**Matching a target density of states near the Fermi level within crystals that contain platinum**

Which of 13 crystals that contain platinum has a density of states near the Fermi level of 0.315 states/eV per atom, within 0.040 states/eV per atom? I calculate the density of states near the Fermi level one candidate at a time with PBE in the unnamed plane-wave code. Known mean nearest-neighbour distances from earlier calculations, one per candidate:

| candidate | mean nearest-neighbour distance (Å) |
|---|---|
| CoAgPdPt (Pmmm) | 2.73 |
| YPt2SnP (P4/nmm) | 2.66 |
| Pd2Pt (I4/mmm) | 2.79 |
| PtSi (I-4m2) | 2.49 |
| InPt2Sb (P2_1/m) | 2.75 |
| GdAgHgPt (F-43m) | 3.02 |
| PtRu5 (P-6m2) | 2.64 |
| AlInPt5 (P4/mmm) | 2.62 |
| PtRu3SiGe3 (Pm) | 2.48 |
| FeCoPt2 (F-43m) | 2.64 |
| NiPt3Si3Ge (Pm) | 2.42 |
| Al3Cu4AgPt2 (Cm) | 2.51 |
| Pt2Si (I4/mmm) | 2.49 |

Earlier results for crystals that contain platinum show that those with a larger mean nearest-neighbour distance mostly have a higher density of states near the Fermi level. I use this to guide the choice. The search begins with AlInPt5, with a density of states near the Fermi level of 0.650 states/eV per atom. Above the target, so the next candidate should have a smaller mean nearest-neighbour distance. Al3Cu4AgPt2, at 2.51 Å, gives 0.393 states/eV per atom. A linear estimate places the target at about 2.48 Å in mean nearest-neighbour distance. Among the remaining crystals, PtRu3SiGe3 (2.48 Å) is nearest. Its result is 0.483 states/eV per atom. PtRu3SiGe3 moved the result further from the target, so the mean nearest-neighbour distance alone is not a reliable guide. Since the result lies above the target, the next candidate should have a smaller mean nearest-neighbour distance. The choice is NiPt3Si3Ge (2.42 Å), giving 0.306 states/eV per atom. It matches the target of 0.315 states/eV per atom, and I stop after four runs.